Selecting a crystal by transverse speed of sound from crystals of two elements

Among 12 crystals of two elements, we look for one whose transverse speed of sound equals 1.4 km/s, within 0.1 km/s, calculating one candidate after another with optB88-vdW in SIESTA 5.4.2. The table below collects the volume per atom of the candidates from earlier calculations.

| candidate | structure | volume per atom (Å³) |
|---|---|---|
| TiZn3 | Cu3Au type | 14.83 |
| CdS | rock salt | 20.90 |
| SiO2 | P4_2/mnm | 8.11 |
| AlF3 | R-3c | 10.50 |
| CdTe | wurtzite | 36.46 |
| YS | rock salt | 21.17 |
| ZnTe | R3m | 29.08 |
| GaN | zinc blende | 11.87 |
| HgTe | wurtzite | 36.58 |
| ScS | rock salt | 17.80 |
| Al3Rh | Cu3Au type | 14.83 |
| Na2Zn | I4/mcm | 25.20 |

Among crystals of two elements, a larger volume per atom mostly goes with a lower transverse speed of sound, according to earlier results. The search uses this to choose among the candidates.

A calculation on ScS opens the search and returns 4.0 km/s.

The result lies above the target. We move to a larger volume per atom and take HgTe (36.58 Å³), which yields 1.1 km/s.

Joining the last two results by a straight line gives a volume per atom of roughly 34.64 Å³. We take CdTe (36.46 Å³), the nearest candidate left, and obtain 1.4 km/s.

With 1.4 km/s, CdTe falls within the tolerance, and the search stops after three runs.